To identify, among 8 single layers that contain chlorine, a crystal with an energy above the bulk of 0.19 J/m² to within 0.01 J/m², PET-OMat-S+D3(BJ) calculations in UPET are carried out for one candidate after another. Previous calculations provide the mean nearest-neighbour distance for all of the candidates. These values are given below.

```
candidate  mean nearest-neighbour distance (Å)
ZrNCl                                    2.337
TiPbI3Cl3                                2.596
Ti2BrN2Cl                                2.228
Hf2BrN2Cl                                2.345
NiICl                                    2.525
CdCl2                                    2.661
LaNbN2Cl2                                2.334
Zr2BrN2Cl                                2.364
```

In earlier results for single layers that contain chlorine, the mean nearest-neighbour distances and energies above the bulk have mostly moved in opposite directions, a larger mean nearest-neighbour distance usually meaning a lower energy above the bulk. The selection follows this pattern.

1. The calculation for Ti2BrN2Cl, the first candidate, yields 0.35 J/m².
2. This is too high, so a crystal with a larger mean nearest-neighbour distance is taken next: TiPbI3Cl3, whose mean nearest-neighbour distance is 2.596 Å. It gives 0.18 J/m².

As the value lies within the tolerance of the target, this crystal is the one sought, found after two runs.